This section seeks, among 12 films that contain silicon, one whose work function is 4.04 eV within 0.04 eV. Each candidate is calculated in turn with PBEsol in VASP. For each candidate, the mean nearest-neighbour distance is already known from earlier calculations and is given in the following table.

```
candidate        crystal structure                    film  mean nearest-neighbour distance (Å)
CrCo2Si(110)               Heusler                   7.9 Å                                 2.33
TiSi2(010)                    Fddd                   6.1 Å                                 2.50
TiVSi2(010)                   Cmmm                   4.2 Å                                 2.51
SiC(100)                      Ama2                   4.3 Å                                 1.74
TiSi(100)                     Cmmm                  14.5 Å                                 2.61
GdZnSi(11-20)                P-6m2                   6.1 Å                                 2.58
CoPdSi2(100)                  P2_1                   4.6 Å                                 2.33
CoRuSiGe(100)                 P2_1                   9.2 Å                                 2.32
Hf2SiC(100)                   Imm2                   4.6 Å                                 2.17
NiSi(110)                     Pmmn                   8.8 Å                                 2.30
CoNi2PtSi8(100)                  –  8 Å, Pt at the surface                                 2.31
ZrSi2(110)                       –  7 Å, Zr at the surface                                 2.51
```

Among films that contain silicon, a larger mean nearest-neighbour distance has mostly gone with a smaller work function in earlier results, and the choice of candidates follows this.

1. For ZrSi2(110), the first candidate, the work function comes out as 3.15 eV.
2. The result is too low, so the next candidate should have a smaller mean nearest-neighbour distance: Hf2SiC(100), at 2.17 Å, which gives 4.08 eV.

This meets the target: Hf2SiC(100) gives 4.08 eV, reached after two runs.